Which of 13 crystals that contain tungsten has a Drude plasma energy of 8.2 eV, within 0.2 eV? The Drude plasma energy is calculated for one candidate at a time with PBEsol in Quantum ESPRESSO 7.5. For each candidate, the volume per atom from earlier calculations is as follows.

```
candidate         volume per atom (Å³)
TaNbW2 (P4/mmm)                 16.457
TiAlW2 (P4/mmm)                 15.432
NbW2 (I4/mmm)                   16.193
TiW2 (I4/mmm)                   15.580
AlWMoC (P3m1)                   12.923
W2Mo (CdI2 type)                15.554
TaWN (P3m1)                     12.643
CrWCN (P3m1)                     9.153
WB (Cmcm)                       10.263
HfVWC2 (R3m)                    11.806
W2Mo (I4/mmm)                   15.552
TiWN (P3m1)                     11.921
NbW (Cmmm)                      16.392
```

The choice is guided by earlier results for crystals that contain tungsten, in which the Drude plasma energy is mostly higher where the volume per atom is larger.

The first candidate, AlWMoC, gives a Drude plasma energy of 4.2 eV.

To raise the result, TaNbW2, with a larger volume per atom of 16.457 Å³, is calculated next: 8.2 eV.

This crystal meets the criterion, and the search concludes after two runs.